Target: an ionisation energy of 6.589 eV, give or take 0.100 eV. Candidates: 13 films with (001) faces. Method: PBEsol in VASP 6.6.1, one crystal per run.

Here is the mean nearest-neighbour distance of each candidate, known from earlier calculations:

```
candidate	crystal structure	film	mean nearest-neighbour distance (Å)
AgP2(001)	P2_1/c	10.7 Å	2.2562
Ti2GeO6(001)	C2	11.9 Å	1.7372
LiInCl2(001)	–	9 Å, Li at the surface	2.4163
AlGaInN3(001)	P2_1	9.8 Å	1.9023
GaN(001)	rock salt	8.4 Å	2.0874
GeSnO4(001)	P-42_1m	12.2 Å	1.9331
Al2O3(001)	C2/m	16.4 Å	1.7739
Y2HfO5(001)	Cmcm	16.1 Å	2.0883
TaNO(001)	C2/m	12.8 Å	1.9366
In2O3(001)	C2/c	5.3 Å	2.0307
TaAlO4(001)	C2/m	12.3 Å	1.8666
YN(001)	rock salt	7.3 Å	2.3502
Ti3S2O4(001)	–	7 Å, S at the surface	2.0106
```

Earlier results for films with (001) faces show that those with a larger mean nearest-neighbour distance mostly have a lower ionisation energy. That guides the choice here.

The first run, for GeSnO4(001), gives 5.883 eV. Below target. Next is Al2O3(001), with a smaller mean nearest-neighbour distance of 1.7739 Å. Result: 6.635 eV. That settles it. This crystal is the one looked for.